**Tuning the maximum zone-centre vibration frequency of HgTe (zinc blende) through the share of Te replaced by Se**

At which share of Te replaced by Se does the maximum zone-centre vibration frequency of HgTe (zinc blende) reach 163.8 cm⁻¹, to within 2.0 cm⁻¹? Calculations with LDA in CP2K answer the question. The available runs cover 0, 25, 50, 75 and 100 % and nothing in between.

The search opens at 0 %, where the result is 139.6 cm⁻¹. The search began at one boundary of the settings, where the value proved too low. Moving to the only side left, it tries 25 % and finds 159.7 cm⁻¹. Since the last step helped but fell short, the next run is at 75 %, further in the same direction. It returns 172.0 cm⁻¹. A linear estimate based on the last two runs lands at about 42 %, so the next run uses 50 %, the nearest available setting. It gives 168.7 cm⁻¹. The search ends without a match. The target, 163.8 cm⁻¹, falls between the results for 25 % and 50 %, two adjacent settings, yet both miss it by more than the tolerance. The nearest result is 159.7 cm⁻¹, from 25 %. Drawing a straight line between the two results puts the target at roughly 36 %.